**Finding a crystal with a given band gap among crystals that contain sodium**

Among 12 crystals that contain sodium, we look for one with a band gap of 2.731 eV ± 0.200 eV. Candidates are calculated one by one with r2SCAN in the unnamed code. Earlier calculations give the mean nearest-neighbour distance of each candidate:

```
candidate      structure  mean nearest-neighbour distance (Å)
NaLiCu2S2           Immm                                 2.28
NaSrInHg          P4/mmm                                 3.33
Na2TaNbO6         P4/mmm                                 2.14
NaSrInHg          P4/nmm                                 3.34
KNaBi8I2O12         Immm                                 2.35
NaLaTa2O7          I-4m2                                 2.03
Na2Br3              R-3c                                 2.93
Na6AgAuO4           Cmmm                                 2.15
Na2Be2O3          P2_1/c                                 1.80
Na3SI              Pm-3m                                 2.86
Cs3Na2Br5         I4/mmm                                 3.24
NaSb2        cubic Laves                                 3.36
```

Earlier calculations on crystals that contain sodium show mean nearest-neighbour distances and band gaps mostly moving in opposite directions: a larger mean nearest-neighbour distance tends to come with a smaller band gap. The search relies on this.

The first calculation, for KNaBi8I2O12, gives a band gap of 2.474 eV. To raise the value, the next choice has a smaller mean nearest-neighbour distance: NaLiCu2S2, with 2.28 Å, giving 1.919 eV. Contrary to what its mean nearest-neighbour distance suggests, the value for NaLiCu2S2 moved away from the target. Factors other than the mean nearest-neighbour distance matter, and the search goes on. Since the value falls short of the target, we pick NaLaTa2O7, with a smaller mean nearest-neighbour distance of 2.03 Å. Its result is 2.831 eV. This crystal is the one that was looked for, so the search ends after three runs.